Finding the biaxial strain in the (0001) plane that gives GaIn3Se2S2 (P3m1) a chosen in-plane stress

At what biaxial strain in the (0001) plane does the in-plane stress of GaIn3Se2S2 (P3m1) come to -2.5 GPa, within 0.4 GPa? I answered this with PET-MAD-S 1.6+D3(BJ) calculations in UPET 0.3.1. Because the available runs cover just -3, -1.5, +1.5 and +3 %, the question can only be answered to the resolution of these settings.

The first run, at -3 %, gives -3.5 GPa.

It is known that more stretching needs more tensile stress. As the result up to this point was too low, this pointed towards -1.5 %, which gave -1.6 GPa. The search found no setting within the tolerance. The results for -3 % and -1.5 %, which are neighbours, lie on either side of the target of -2.5 GPa. Of these, -1.5 % is closer, with -1.6 GPa. By linear interpolation, the target would be reached at about -2.2 %.